Search over biaxial strain in the (0001) plane for Ga7As6P (R3m). Goal: volume per atom = 21.162 Å³ within 0.060 Å³. Runs: PET-MAD-S 1.6, UPET. Runs are available only at -3.6, -2.4, -1.2 and 0 %.

Run 1, at 0 %: 22.429 Å³.

-1.2 % was chosen next because stretching a crystal usually gives it more volume and the value so far is too high. It gives 22.004 Å³.

Estimate by straight line: -3.6 %. Next run at -3.6 %: 21.186 Å³.

That meets the tolerance. No further runs needed.